The aim was a minimum direct gap of 1.72 eV for Te2C (Pbcn), to within 0.03 eV, by adjusting the biaxial strain in the (001) plane. The calculations used DD-PBE0 in the unnamed plane-wave code. Structural relaxation was carried out separately, with HSE06+D3, prior to these calculations. Runs are possible at -2.4, -1.2, 0, +1.2 and +2.4 % and at no other settings.

At 0 %, the calculation gives 1.86 eV.

The value is above the target. Since one point does not indicate the direction, I tried +1.2 % next, which gave 1.98 eV.

Drawing a straight line through the two most recent points puts the target near −1.4 %, so the next run is at −1.2 %, the closest setting available, and it yields 1.71 eV.

This agrees with 1.72 eV within the tolerance, so no further runs are needed.